# How the share of Zn replaced by Cr sets the lattice parameter c of ZnS (wurtzite)

Our target is a lattice parameter c of 6.3259 Å for ZnS (wurtzite), within 0.0040 Å, and the setting to vary is the share of Zn replaced by Cr. Each run is a PET-OMat-S calculation in UPET. Only certain settings are open to the calculations here, namely 0, 5.56, 12.5 and 25 %.

The first run, at 0 %, gives 6.3055 Å.
The search began at an extreme setting, and the result came out too low. That leaves settings on one side only. Trying 5.56 % next gives 6.3123 Å.
If the last two results are joined by a straight line, the target lies at about 16.7 %. The nearest setting available, 12.5 %, gives 6.3233 Å.
The result is within the tolerance, so the search finishes after three runs.